We search 14 crystals of the Cu3Au type for one with a Fermi velocity of 3.553 ×10⁵ m/s to within 0.300 ×10⁵ m/s, running LDA calculations in CP2K 2026.2 one candidate at a time.

Here is the volume per atom of each candidate, as found in earlier calculations.

| candidate | volume per atom (Å³) |
|---|---|
| Ni3Sb | 12.2 |
| MnZn3 | 12.6 |
| LaSn3 | 26.1 |
| ZnNi3 | 10.6 |
| GaNi3 | 10.7 |
| Ti3Ag | 15.9 |
| YIn3 | 23.0 |
| Ni3P | 10.0 |
| TiZn3 | 13.9 |
| Zr3Al | 19.7 |
| YAl3 | 18.2 |
| Ti3Zn | 15.0 |
| Ag3Hg | 17.2 |
| CaTl3 | 26.2 |

For crystals of the Cu3Au type, earlier results suggest a simple guide: a larger volume per atom usually comes with a higher Fermi velocity. First up is YAl3. Its Fermi velocity is 8.325 ×10⁵ m/s. Too high. We move to ZnNi3, whose volume per atom is smaller at 10.6 Å³, and get 2.455 ×10⁵ m/s. The last two results, joined by a straight line, call for a volume per atom of about 12.0 Å³. We take Ni3Sb, the nearest remaining match at 12.2 Å³, and get 2.639 ×10⁵ m/s. That is too low, so the next candidate should have a larger volume per atom: TiZn3, with 13.9 Å³. It gives 3.709 ×10⁵ m/s. That is a hit: TiZn3 gives 3.709 ×10⁵ m/s, close enough to 3.553 ×10⁵ m/s, found after four runs.